### Search among crystals that contain gallium for a specified minimum direct gap

Calculations with r2SCAN+D3(BJ) in the unnamed code were performed for one candidate at a time, in order to identify among 14 crystals that contain gallium one whose minimum direct gap is 0.69 eV, within 0.08 eV. The following table gives the volume per atom of the candidates, taken from earlier calculations.

\begin{tabular}{lr}
\hline
candidate & volume per atom (Å³) \\
\hline
GaSb (wurtzite) & 28.348 \\
GaInS3 (R-3) & 19.907 \\
GaSe (C2/m) & 24.709 \\
Zn3GaInO6 (R3m) & 11.643 \\
GaCuO2 (P6\_3/mmc) & 10.771 \\
GaP (zinc blende) & 19.981 \\
AlGaO3 (Cm) & 9.854 \\
GaHgSeS (P-6m2) & 26.621 \\
Al3GaIn4S12 (R3) & 19.405 \\
GaIn2Se3 (P1) & 27.828 \\
Al2GaAsP2 (Imm2) & 20.954 \\
Ga4Se3S (Cm) & 23.784 \\
AlGa3InAs5 (R3m) & 23.553 \\
GaInTe2 (P6\_3mc) & 33.175 \\
\hline
\end{tabular}

Earlier results for crystals that contain gallium show that those with a larger volume per atom mostly have a smaller minimum direct gap. This relation was used to guide the choice of candidates.

A value of 2.48 eV was obtained for the first candidate, GaP.

As the value exceeded the target, GaInTe2, whose volume per atom is larger at 33.175 Å³, was calculated next and gave 0.69 eV.

With this, the sought crystal was found after two runs in total.